K2ReCl2F4 (P4/mmm) and the pressure needed for a target maximum atomic spin moment

This search asks which pressure gives K2ReCl2F4 (P4/mmm) a maximum atomic spin moment of 2.347 μB, to within 0.020 μB. Each step is a PBE calculation in VASP. We can compute the crystal only at 0, 1.5, 3, 4.5 and 6 GPa.

We start at 0 GPa and obtain 2.980 μB. The search starts at an extreme setting, and the value there is too high. That leaves only one direction to go. Setting 1.5 GPa comes next and yields 2.412 μB. That step helped but fell short, and the next run goes further, to 4.5 GPa, yielding 2.304 μB. A linear estimate places the target around 3.3 GPa. We take the nearest setting, 3 GPa, and obtain 2.359 μB. The value of 2.359 μB at 3 GPa meets the target, so we stop here, after four runs.